## Matching a target band gap in LiNbO3 (R3c) by varying the strain along [11-20] under uniaxial stress

Which strain along [11-20] under uniaxial stress gives LiNbO3 (R3c) a band gap of 3.346 eV, within 0.005 eV? To find out, we ran PBE calculations in VASP at several settings. These calculations start from structures that had previously been relaxed with PBEsol. We were able to run the calculations at -3, -2, -1 and 0 %, and at no other settings.

Starting at 0 %, we obtain 3.448 eV. The starting setting was at one end of the range, and the value it produced is too high. This leaves only settings on one side to try. We therefore continue with -1 %, which yields 3.418 eV. Based on a linear estimate through the last two runs, the target should lie at about -3.4 %. At -3 %, the nearest available setting, the result is 3.343 eV. Since this matches the target of 3.346 eV within the tolerance, no further runs are needed.